Finding the pressure that gives BP (zinc blende) a chosen band gap

Calculations with PBEsol, run in Quantum ESPRESSO, can tell us at which pressure the band gap of BP (zinc blende) comes to 1.03 eV, within a tolerance of 0.01 eV. Only the following settings can be computed: 0, 5, 10 and 20 GPa.

The search opens at 0 GPa, with a result of 1.12 eV.

The first run already used a setting at one end of the available range, and its result came out too high. That leaves only settings on one side to try, so the next run uses 10 GPa. It gives 1.04 eV. With this, the target of 1.03 eV is met within the tolerance, and no further runs are needed.